## Matching a wanted maximum zone-centre phonon frequency without LO shift within crystals that contain oxygen

We search 13 crystals that contain oxygen for a maximum zone-centre phonon frequency without LO shift of 1082.56 cm⁻¹, allowing 20.00 cm⁻¹. The maximum zone-centre phonon frequency without LO shift of each candidate is computed separately with r2SCAN in the unnamed plane-wave code. For each candidate, the mean nearest-neighbour distance is known from earlier calculations and is shown below.

| candidate | structure | mean nearest-neighbour distance (Å) |
|---|---|---|
| CaSO4 | Cmcm | 1.6238 |
| Cu2O | antifluorite | 2.2048 |
| K2TaNbO6 | Cm | 2.0889 |
| LiTaO3 | R3c | 1.9358 |
| BaTi2PbO6 | Pmm2 | 2.0236 |
| SiPbO3 | cubic perovskite | 2.0088 |
| LaAlO3 | R-3c | 2.0271 |
| InPO4 | I4_1/amd | 1.6543 |
| Ta2O5 | Pbam | 1.8571 |
| LuWO4 | Cmmm | 1.9904 |
| SiO2 | I-42d | 1.6127 |
| TiSiO4 | F-43m | 1.6481 |
| SiO2 | rutile | 1.7600 |

Earlier results for crystals that contain oxygen show that those with a larger mean nearest-neighbour distance mostly have a lower maximum zone-centre phonon frequency without LO shift. This guides the choice of candidates. The calculation for BaTi2PbO6, the first candidate, yields a maximum zone-centre phonon frequency without LO shift of 781.02 cm⁻¹. The value is short of the target, so we pick Ta2O5, whose mean nearest-neighbour distance is smaller at 1.8571 Å. The calculation gives 1022.18 cm⁻¹. A linear estimate from the last two results gives a mean nearest-neighbour distance of about 1.8154 Å. The closest remaining candidate is SiO2 (rutile), at 1.7600 Å, which yields 957.26 cm⁻¹. The result for SiO2 (rutile) moved away from the target, against the rule of thumb, so the mean nearest-neighbour distance is not all that counts. The search continues. Since the value is below the target, we turn to InPO4, with a smaller mean nearest-neighbour distance of 1.6543 Å. It returns 1055.24 cm⁻¹. Linear estimate from the last two results: a mean nearest-neighbour distance of about 1.6248 Å. The nearest remaining candidate, CaSO4 at 1.6238 Å, gives 1151.65 cm⁻¹. Since the value is above the target, we turn to TiSiO4, with a larger mean nearest-neighbour distance of 1.6481 Å. It returns 1094.06 cm⁻¹. TiSiO4 meets the target with 1094.06 cm⁻¹, after six runs.